We sought, among 13 crystals that contain gallium, a crystal with a band gap of 2.0 eV to within 0.1 eV. Candidates were calculated one after another with PBEsol using GPAW 26.7.0. These calculations were performed on structures relaxed earlier with PBE+D3(BJ).

The candidates and their previously known mean atomic mass are as follows.

<table>
<tr><th>candidate</th><th>structure</th><th>mean atomic mass (u)</th></tr>
<tr><td>Ga2SbBr</td><td>Cm</td><td>85.3</td></tr>
<tr><td>AlGaSeS</td><td>P3m1</td><td>51.9</td></tr>
<tr><td>AlGaTl2Se3S</td><td>P3m1</td><td>96.8</td></tr>
<tr><td>GaInSe2</td><td>P-6m2</td><td>85.6</td></tr>
<tr><td>AlGaO3</td><td>R3m</td><td>28.9</td></tr>
<tr><td>AlGaAsN</td><td>P-6m2</td><td>46.4</td></tr>
<tr><td>Ga4TeSe3</td><td>P3m1</td><td>80.4</td></tr>
<tr><td>TaGaSe4</td><td>P2/m</td><td>94.4</td></tr>
<tr><td>Ga3InSe3S</td><td>P3m1</td><td>74.1</td></tr>
<tr><td>GaInSe2</td><td>R3m</td><td>85.6</td></tr>
<tr><td>ScGaO3</td><td>P3m1</td><td>32.5</td></tr>
<tr><td>NbGaSe4</td><td>P2/m</td><td>79.8</td></tr>
<tr><td>GaInS2</td><td>P-6m2</td><td>62.2</td></tr>
</table>

Earlier results for crystals that contain gallium show that those with a higher mean atomic mass mostly have a smaller band gap. This trend was used to guide the choice among the candidates. The calculation for GaInSe2 (P-6m2), taken first, gives 0.4 eV. Since the result is too low, AlGaO3, whose mean atomic mass is lower at 28.9 u, was calculated next, giving 1.9 eV. The result lies within the tolerance, and this crystal is therefore the one sought.